Among 11 crystals of space group Fm-3m, we look for one with a mean nearest-neighbour distance of 2.41 Å, within 0.03 Å. The mean nearest-neighbour distance is calculated with PBEsol using GPAW, for one candidate after another.

The mean atomic mass is already known for every candidate and is listed in the table below.

```
candidate,mean atomic mass (u)
NaScTi2O6,26
Na3YF6,27
Rb2ScTlCl6,63
Mg2ScTaS6,47
HfNbCl6,61
SbF3,45
Rb2GaAuBr6,92
Ba2CaIrO6,60
K2SiF6,24
Cs2InBiF6,70
VInTl2F6,69
```

In earlier results for crystals of space group Fm-3m, the mean atomic mass and the mean nearest-neighbour distance have mostly risen together, so that a higher mean atomic mass usually means a larger mean nearest-neighbour distance. We follow this pattern when choosing the next candidate.

First we calculate Mg2ScTaS6 and obtain 2.58 Å.

This is too high, so a crystal with a lower mean atomic mass comes next: Na3YF6, with 27 u. It gives 2.32 Å.

As the value falls short of the target, a crystal with a higher mean atomic mass is chosen next. This is SbF3, at 45 u, and the result is 2.43 Å.

That is close enough to 2.41 Å, and the search ends with this crystal.